## Tuning Rh (fcc) to a set pressure through the isotropic strain

Search for Rh (fcc): at what isotropic strain is the pressure equal to -17.6 GPa, within 1.0 GPa? Each run is a PBE calculation in the unnamed code. Runs are available only at -3, -2.5, -2, -1.5, -1, -0.5, +0.5, +1, +1.5, +2, +2.5 and +3 %.

Run 1 at +2.5 % gives -15.5 GPa. So far the value is too high. The search moves to +3 % because compressing the lattice raises the pressure. Result: -17.9 GPa.

This is within the tolerance. The search ends. Exactly -17.6 GPa would lie at about +2.938 %, interpolated between runs.